This search asks at which thickness of a film with (110) faces SiSe2 (I-42d) reaches a band gap of 3.664 eV, within 0.010 eV. GPAW 26.7.0 with PBE0@PBE supplies the values. A relaxation with PBE precedes these calculations and supplies the structures. Only the settings 6, 8, 10 and 12.1 Å are available for a run, and the search stays within them.

A first run at 8 Å returns 3.548 eV.

The value is too low, but one run cannot tell us the direction. So we try 12.1 Å and obtain 3.700 eV.

The target lies between the results at 8 Å and 12.1 Å, so the next run is at 10 Å, between them. It gives 3.668 eV.

This meets the target of 3.664 eV within the tolerance, after three runs in total.